We have 9 crystals that contain aluminium and want the one whose band gap is 2.20 eV, give or take 0.09 eV. Each candidate is calculated separately with PBE+D3 in GPAW. Before these calculations, the structures had been relaxed with a different method, PBE. The mean atomic mass of each candidate, known in advance, is listed here.

```
candidate,mean atomic mass (u)
Al4In4Sb5As3 (P3m1),87.5
Al7As4P3 (C2),41.5
InAlSb2 (R3m),96.3
AlGa6Sb7 (Cm),92.7
GaAl3As4 (Pm),56.3
AlH3 (R-3c),7.5
AlP3O9 (Cc),20.3
Al2Cu (antifluorite),39.2
AlInSbP (P3m1),73.6
```

A rule of thumb from earlier work on crystals that contain aluminium: where the mean atomic mass is higher, the band gap is mostly smaller. This guides the choice here.

I started with InAlSb2, which gives 0.19 eV. Too low. A lower mean atomic mass should help, so GaAl3As4 is next, with a mean atomic mass of 56.3 u, and it gives 1.05 eV. To bring the value up, the next candidate needs a lower mean atomic mass. That is Al2Cu, with 39.2 u, which gives 0.00 eV. Contrary to the rule of thumb, Al2Cu ends up further from the target, so other things besides the mean atomic mass matter. We are below the target, so I chose AlH3, which has a lower mean atomic mass (7.5 u). The calculation gives 2.17 eV. So this crystal is the one, found after four runs.